Below, the strain along [110] under uniaxial stress is varied for Ca3SbAs (Pm-3m) until its transverse strain lies within 0.07 % of -0.64 %. The calculations were done in Quantum ESPRESSO 7.5 with PBEsol. Calculations are available only at the following settings: -2.4, -1.2, +1.2 and +2.4 %.

A first calculation at +1.2 % yields -0.31 %.

Given that the value is too high and that a crystal that is stretched in one direction usually shrinks across it, the appropriate next setting is +2.4 %. It yields -0.63 %.

Since this is within the tolerance, the search is complete.